Using GPAW and HSE06@PBE, we search for the biaxial strain in the (100) plane at which LiInI2Br2 (P2/m) reaches a band gap of 2.302 eV within 0.001 eV. Structural relaxation was not part of these runs: it had been done before with PBE+D3(BJ). Calculations are available only at the following settings: -1, 0, +1 and +2 %.

The first run, at 0 %, gives 2.226 eV.

This is too low. With one point we cannot tell which way to go, so a second run is made at −1 %. It gives 2.131 eV.

Next, a straight line through the two latest points suggests about +0.8 %. The nearest available choice, +1 %, yields 2.302 eV.

Since this result is within the tolerance of the target, no further run is needed.